# Identification of a crystal with a specified Fermi velocity among crystals that contain sulfur

It is asked which of 11 crystals that contain sulfur has a Fermi velocity of 3.574 ×10⁵ m/s, within 0.100 ×10⁵ m/s. The Fermi velocity is calculated with LDA (VWN) in FLEUR for one candidate at a time. The structures used here had previously been relaxed with rev-vdW-DF2.

The table below lists the known mean atomic mass of each candidate.

\begin{tabular}{lr}
\hline
candidate & mean atomic mass (u) \\
\hline
PdPtTeS (R3m) & 115 \\
TiSeS (P3m1) & 53 \\
CuPbTeS (R3m) & 108 \\
MnS2 (R-3m) & 40 \\
VS2 (CdI2 type) & 38 \\
VS2 (R-3m) & 38 \\
NiPtTeS (R3m) & 103 \\
HgS (Cmcm) & 116 \\
CrS2 (CdI2 type) & 39 \\
ZnSnS2 (P4mm) & 62 \\
TaS2 (R-3m) & 82 \\
\hline
\end{tabular}

The choice is guided by a trend seen in earlier results for crystals that contain sulfur: among them, a higher mean atomic mass mostly goes with a higher Fermi velocity. As the first candidate, CuPbTeS is taken. Its Fermi velocity comes out as 6.018 ×10⁵ m/s. Since the value exceeds the target, a candidate with a lower mean atomic mass is chosen, namely TiSeS (53 u). The calculation yields 3.553 ×10⁵ m/s. The result lies within the tolerance of the target, so this is the crystal that was looked for, and the search is concluded after two runs.